At which strain along [010] under uniaxial stress does the uniaxial stress of BaSrHfSnO6 (Pmmm) come to −4.093 GPa within 0.400 GPa? This was determined from a series of r2SCAN calculations performed with the unnamed code. Runs are available at -1.6, -0.8, +0.8 and +1.6 % and at no other settings.

The initial setting of +1.6 % results in 3.987 GPa. The current value is too high. As more stretching needs more tensile stress, the appropriate next setting is −0.8 %, and this yields −2.047 GPa. A linear estimate based on the last two points places the target near −1.61 %. We therefore ran at −1.6 %, the closest setting available, and obtained −4.154 GPa. As this falls within the tolerance, the search stops, having taken three runs in total.